At which share of Zn replaced by Cd does the mean nearest-neighbour distance of ZnO (rock salt) reach 2.36 Å, within 0.01 Å? We answer this with r2SCAN calculations in VASP. The calculations can be run at 0, 25, 50, 75 and 100 % and at no other settings.

We start at 75 % and obtain 2.32 Å. Too low, but one run alone gives no direction. A second run at 100 % gives 2.36 Å. This matches the target of 2.36 Å within tolerance. The search stops after two runs.